## Crystals that contain strontium: selection of a candidate by effective hole mass

This search examines 16 crystals that contain strontium for an effective hole mass of 0.50 mₑ, with a tolerance of 0.06 mₑ. Each candidate is calculated individually with PBEsol, using VASP 6.6.1.

Earlier calculations provide the band gap for every candidate, as given in the following table.

| candidate | band gap (eV) |
|---|---|
| SrMoS4 (I4_1/a) | 0.71 |
| SrMg2Bi2 (P-3m1) | 0.51 |
| SrHF (half-Heusler) | 4.39 |
| Sr3ZrTi2O9 (P4/mmm) | 1.77 |
| BaSr2Al3Si3H3 (R3) | 0.50 |
| Sr2MgS3 (P-3m1) | 2.28 |
| SrSe (CsCl type) | 1.20 |
| SrGaSnH (P3m1) | 0.44 |
| SrLi2Nb2O7 (I4/mmm) | 1.55 |
| SrLiAl2InP4 (P-42m) | 0.91 |
| Sr2HfSnO6 (Fm-3m) | 3.99 |
| SrAs2C (R-3m) | 0.63 |
| BaSrZn2S2O2 (Amm2) | 2.22 |
| BaSrS3 (I4_1md) | 1.39 |
| Na4SrSe2I2 (P4/mmm) | 2.08 |
| BaSr3Cl8 (Pm-3m) | 5.18 |

Since earlier results for crystals that contain strontium show a larger effective hole mass mostly where the band gap is larger, the candidates are chosen with this in view.

The first candidate is Sr2HfSnO6, with a calculated effective hole mass of 1.16 mₑ.

This is too high, so a crystal with a smaller band gap is taken next. The choice is Sr2MgS3, with a band gap of 2.28 eV, and it gives 0.48 mₑ.

This crystal therefore meets the target of 0.50 mₑ, and the search concludes after two runs.